### Finding the wanted density among crystals of two elements

Goal: among 11 crystals of two elements, one with a density of 5.87 g/cm³, within 0.30 g/cm³. The density is calculated per candidate with PBEsol in the unnamed code. The following table gives the known mean atomic mass for each candidate.

\begin{tabular}{lrr}
\hline
candidate & structure & mean atomic mass (u) \\
\hline
MnSi2 & I4/mcm & 37.04 \\
Ta2S5 & Cmmm & 74.60 \\
Ta2Si & CdI2 type & 129.99 \\
SnSe2 & Fd-3m & 92.22 \\
V5Si & Cmmm & 47.13 \\
Cr2Tl & I4/mmm & 102.79 \\
VRh3 & Cu3Au type & 89.92 \\
W7Mo & C2/m & 172.85 \\
Ga9Pb & C2 & 83.47 \\
SeO3 & R-3c & 31.74 \\
Pd4B3 & C2/c & 65.44 \\
\hline
\end{tabular}

Earlier results for crystals of two elements show that those with a higher mean atomic mass mostly have a higher density. This guides the choice of the next candidate.

We start with Pd4B3 and obtain a density of 9.88 g/cm³.

We need a lower value and therefore a lower mean atomic mass. The next candidate, SeO3 (31.74 u), yields 5.44 g/cm³.

The last two results, joined by a straight line, point to a mean atomic mass near 35.00 u. Running MnSi2, whose mean atomic mass of 37.04 u is the nearest among those left, gives 5.04 g/cm³.

The result for MnSi2 moved away from the target, against the rule of thumb. The mean atomic mass is therefore not all that counts, and the search goes on. Since the value is below the target, the next choice is V5Si, whose mean atomic mass is higher at 47.13 u. The result is 6.13 g/cm³.

The target is met by V5Si, with 6.13 g/cm³. This took four runs.